**A prescribed lattice parameter a for FeSi (P2_13) and the share of Si replaced by Ge required to reach it**

It is asked at which share of Si replaced by Ge the lattice parameter a of FeSi (P2_13) reaches 4.7340 Å, within 0.0200 Å. The question is answered by calculations with r2SCAN in the unnamed code. The settings open to calculation are restricted to 0, 12.5, 50, 75 and 100 %.

The starting point is 0 %, for which 4.4029 Å is found. The first run was made at the outermost setting available, and the value it gave lies below the target. Only settings on one side therefore remain, and the next run is made at 12.5 %, which gives 4.4270 Å.

The change was in the right sense but insufficient. A run further on, at 75 %, follows and yields 4.6210 Å. The direction of the last step was correct, but its size was too small. At 100 %, further along, 4.7202 Å is obtained. With this result the target of 4.7340 Å is reached within the tolerance, and the search is ended.